## Finding the thickness of a film with (110) faces that gives PbSe (rock salt) a target band gap

I want the thickness of a film with (110) faces at which the band gap of PbSe (rock salt) reaches 0.97 eV, within 0.04 eV. I calculate it with PBE in Quantum ESPRESSO 7.5. Only 4.4, 8.8, 13.2 and 17.6 Å can be computed, so I stay with those.

I start at 17.6 Å. It gives 0.83 eV.
Since the first run sat at an extreme setting and gave too low a value, only one direction is left to search. The next run used 8.8 Å. It gave 1.15 eV.
The target sits between the results at 8.8 Å and 17.6 Å. So I run 13.2 Å. Result: 0.96 eV.
This is close enough to 0.97 eV. The search ends after three runs.